We search 11 crystals with the fluorite structure for a transverse speed of sound of 3.255 km/s. The tolerance is 0.090 km/s. Candidates are calculated one after the other with PET-MAD-S 1.6 in UPET.

The table lists the volume per atom of each candidate, taken from earlier calculations.

```
candidate,volume per atom (Å³)
LiGa2,16.873
HfO2,10.755
BaI2,47.592
NiSi2,12.903
YH2,11.815
LaH2,15.216
BaCl2,32.949
PbF2,17.365
CoSi2,12.471
SbO2,12.238
PtSn2,22.665
```

Earlier results for crystals with the fluorite structure show that a larger volume per atom mostly goes with a lower transverse speed of sound. This guides the choice. The first candidate is BaCl2. Its transverse speed of sound comes out at 1.888 km/s. Below the target, the search moves to a smaller volume per atom and takes PbF2 (17.365 Å³). This gives 1.796 km/s. The value for PbF2 moved away from the target. Thus volume per atom is not the only factor. We go on. Since the value is too low, we try HfO2. Its volume per atom of 10.755 Å³ is smaller. The result is 3.288 km/s. It meets the target within the tolerance. The search ends after three runs.